This search determined the thickness of a film with (10-10) faces at which the minimum direct gap of LiCl (wurtzite) equalled 5.771 eV within 0.001 eV, using PBE in VASP. The available settings were limited to 3.4, 6.8, 10.2 and 13.6 Å, and no runs were made at other values.

The first run, at 6.8 Å, gave 5.831 eV.

The value lay above the target. Since a single run gave no direction, a second was made at 13.6 Å, giving 5.771 eV. This lay within the tolerance, and no further settings were tried.